Setting the volume per atom of BiSCl (Pnma) by strain along [010] under uniaxial stress

For BiSCl (Pnma), the strain along [010] under uniaxial stress is varied until the volume per atom equals 25.84 Å³ within 0.01 Å³. Each run is a PET-MAD-S 1.6+D3(BJ) calculation in UPET 0.3.1. Only the settings 0, +1, +2 and +3 % can be run.

At 0 %, the first result is 25.75 Å³. Value so far: too low. Known behaviour: stretching a crystal usually gives it more volume. Next setting: +1 %, result 25.84 Å³. The target of 25.84 Å³ is met within tolerance, and the search stops here.